# Finding a crystal with the wanted mean nearest-neighbour distance among crystals of space group C2/m

Our target is a mean nearest-neighbour distance of 2.01 Å, within 0.02 Å, among 12 crystals of space group C2/m. The mean nearest-neighbour distance is calculated one crystal at a time with SevenNet-l3i5 in SevenNet.

Here are the candidates with their known mean atomic mass:

| candidate | mean atomic mass (u) |
|---|---|
| Zr6B5C | 51.1 |
| Zr4HfN5 | 61.3 |
| HfTa2C3 | 96.1 |
| In3WMo2O12 | 50.7 |
| Li2AlGaO4 | 21.8 |
| Ti4Cr3N7 | 31.8 |
| LaGaAu2O4 | 83.3 |
| Sc3AlN4 | 27.2 |
| Zr2V2ReW | 109.1 |
| Ga3AlN4 | 36.5 |
| TlAu7O4 | 137.3 |
| Bi4AsBrO4 | 105.5 |

We can use a trend from earlier results. For crystals of space group C2/m, the mean nearest-neighbour distance is mostly larger where the mean atomic mass is higher.

Starting with TlAu7O4, we get 2.08 Å. Too high, so we move to a lower mean atomic mass and try Zr2V2ReW (109.1 u), which gives 2.76 Å. Contrary to the tendency, the result for Zr2V2ReW moves away from the target. Other factors besides the mean atomic mass matter, and we go on. Since the result is above the target, we pick Li2AlGaO4, with a lower mean atomic mass of 21.8 u. Result: 2.00 Å. That matches 2.01 Å within the tolerance, so this crystal is our answer.